# Finding the pressure that gives ZrPbN2 (P3m1) its target change in volume per atom

We want the pressure at which the change in volume per atom of ZrPbN2 (P3m1) comes to -5.94 %, give or take 0.30 %. Calculations with PBE+D3(BJ) in the unnamed code should tell us. We can run the calculations at 1.5, 3, 4.5 and 6 GPa and at no other settings.

We start at 1.5 GPa and get -3.48 %. Run one was already at the end of the range, and the value was too high. That leaves one direction to go, so the next run used 4.5 GPa. Result: -7.93 %. A straight line through the last two runs reaches the target at about 3.2 GPa. The nearest available setting is 3 GPa, which gives -5.95 %. That result is within the tolerance, which wraps up the search after three runs.

All of the runs mentioned so far are summarised below, in the sequence in which they were made.

```
pressure (GPa)  change in volume (%)
1.5                            -3.48
4.5                            -7.93
3                              -5.95
```